The aim is to find the biaxial strain in the (11-20) plane at which CaMg2BiP (P3m1) has a density of 4.373 g/cm³ to within 0.008 g/cm³. Each run is a MACE-MPA-0+D3(BJ) calculation in MACE. Calculations are available only at 0, +1.2, +2.4 and +3.6 %.

We start at 0 % and obtain 4.430 g/cm³.

The search moves to +1.2 %, because the value is too high and stretching a crystal usually lowers its density. The result there is 4.372 g/cm³.

This is within the tolerance, so the search ends after two runs.